Searching among crystals of space group Immm that contain boron for a chosen formation energy

Here we search 8 crystals of space group Immm that contain boron for a formation energy of -0.9580 eV/atom, allowing 0.0300 eV/atom. The calculations use SevenNet-0 in SevenNet 0.13.0 and treat one candidate at a time.

From earlier calculations, the mean nearest-neighbour distance of each candidate is already known. The values are listed below.

```
candidate	mean nearest-neighbour distance (Å)
CrB4	1.806
TiNbB4	1.988
Fe2MoB4	1.938
CrMo2B12	1.876
YZrB4	2.109
Cr2MoB12	1.836
ScHfB4	2.046
YSc2B2N5	1.883
```

To choose among the candidates, we use a trend seen in earlier results for crystals of space group Immm that contain boron: those with a larger mean nearest-neighbour distance mostly show a lower formation energy. For CrB4, the first crystal we calculate, the formation energy is -0.3669 eV/atom. That lies above the target, so we look for a larger mean nearest-neighbour distance. The choice is TiNbB4, whose mean nearest-neighbour distance is 1.988 Å, and the result is -0.9358 eV/atom. This crystal is the one we were looking for, so the search ends here.